## Finding the strain along [001] under uniaxial stress that gives NiRu3 (Cmc2_1) the wanted volume per atom

We want to find the strain along [001] under uniaxial stress at which NiRu3 (Cmc2_1) has a volume per atom of 13.09 Å³, within 0.01 Å³. The runs are done with PBE in the unnamed code. Keep in mind that calculations are available only at -3, -2, -1 and 0 %, so the answer has to be one of these settings.

We start at 0 % and obtain 13.15 Å³.

So far the result is too high. Recall that stretching a crystal usually gives it more volume. Following that, we try −2 % next and obtain 13.03 Å³.

From the last two runs, a linear estimate gives roughly −1.0 %. The closest available choice is −1 %, where we find 13.09 Å³.

That is within the tolerance, which ends the search after three runs.